Our target is a density of 15.18 g/cm³, within 0.30 g/cm³, among 9 crystals that contain nitrogen. The density is calculated one crystal at a time with PBE in VASP. For each candidate we already know the mean atomic mass, shown in the table below.

| candidate | structure | mean atomic mass (u) |
|---|---|---|
| Ta6CN2 | P-31m | 125 |
| VWN | R3m | 83 |
| Y2Al3GaN6 | Cm | 34 |
| ZrHf2Nb2N5 | R-3m | 70 |
| YAlIn2N4 | P3m1 | 50 |
| YScN2 | Cm | 40 |
| Ti2N2O | Cc | 28 |
| ZrHfTi4N6 | P3m1 | 45 |
| YSc2GaN4 | P4mm | 38 |

We can use a trend from earlier results. For crystals that contain nitrogen, the density is mostly higher where the mean atomic mass is higher.

Our first calculation, for ZrHfTi4N6, gives 7.26 g/cm³. Below the target, so we choose VWN, whose mean atomic mass of 83 u is higher, and obtain 12.02 g/cm³. That is too low, so next we take a crystal with a higher mean atomic mass: Ta6CN2, whose mean atomic mass is 125 u. It gives 15.23 g/cm³. Close enough to 15.18 g/cm³. This crystal is the one we were after.